The search covers 15 crystals that contain mercury, looking for a transverse speed of sound of 1.64 km/s give or take 0.03 km/s. Each candidate is calculated in turn, with PET-OMat-S in UPET 0.3.1.

The table lists the mean atomic mass of each candidate, which is already known.

```
candidate       structure  mean atomic mass (u)
CdHg2S3              Imm2                 101.6
CdHgTeSe            I-4m2                 129.9
Hg7Te5Se2             R3m                 157.1
Mg2Hg2GePb3As8         C2                 109.0
MgHgTeSe             Pmm2                 107.9
Zn2HgTe2Se           P3m1                 110.9
MgHgSe2              P3m1                  95.7
Hg4TeSeS2            Pmm2                 134.1
NaGaHg2Se3S            Cm                  95.4
ZnHgSeS            P4/mmm                  94.3
Zn3Cd4HgTe8            C2                 116.7
ZnCdHgS3             P3m1                  79.1
GaCuHg2Se3S            Cm                 100.4
Ni2HgSi            P4/mmm                  86.5
CdNi4HgO8           I-4m2                  48.3
```

For crystals that contain mercury, earlier results link a higher mean atomic mass with a lower transverse speed of sound in most cases. That trend steers the choice of candidate.

Starting with MgHgTeSe, the result is 1.57 km/s. That is too low, so next comes a crystal with a lower mean atomic mass: CdHg2S3, at 101.6 u. It gives 1.65 km/s. This is the crystal in question, and the search ends.